Question: at which biaxial strain in the (0001) plane does MnCO3 (R-3c) reach a minimum direct gap of 2.276 eV, to within 0.006 eV? The answer comes from PBE calculations run in GPAW 26.7.0. We only have calculations at -3, -2, -1 and 0 %, so those are the settings to choose from.

Starting at 0 %, we get 2.397 eV. An extreme setting was tried first. The value there is too high. Only one direction is left open. Setting -1 % is run next. It yields 2.368 eV. Right direction, too small a step. A run further along, at -2 %, comes out at 2.342 eV. The direction was right, the distance not yet. The next run, at -3 %, gives 2.277 eV. This is close enough to the target of 2.276 eV, and the search ends after four runs.